For K3NaCu4Mo4N8 (I-4m2), the mean nearest-neighbour distance depends on pressure. Which value gives 2.1412 Å, within 0.0010 Å? PBE calculations in VASP decide. We may pick from 0, 1.5, 3, 4.5 and 6 GPa. No other setting can be run.

The search begins at 0 GPa, with a result of 2.1553 Å. We know that pressure usually brings the atoms closer together. The current value is too high. This points to 3 GPa as the next setting. The result is 2.1440 Å. Right direction, too short a step. We go on to 4.5 GPa and get 2.1366 Å. Between 3 GPa and 4.5 GPa lies the target, 2.1412 Å. These two settings are neighbours. Yet neither result is within the tolerance. The nearer one is 3 GPa, giving 2.1440 Å. Drawing a straight line between them, the target is reached at about 3.6 GPa.